The aim is to find the biaxial strain in the (0001) plane at which C (P6_3/mmc) has a mean nearest-neighbour distance of 1.563 Å, to within 0.002 Å. Runs are made with PBE in ABINIT. The available settings are -0.8, 0, +0.8 and +1.6 %. Runs at other values are not possible.

Starting at 0 %, the value comes out as 1.541 Å. The value so far is too low. Since stretching a crystal usually moves its atoms apart, the next setting should lie on the side that corrects this, so the next run uses +1.6 %. It gives 1.563 Å. The result falls within the tolerance. No further runs are needed.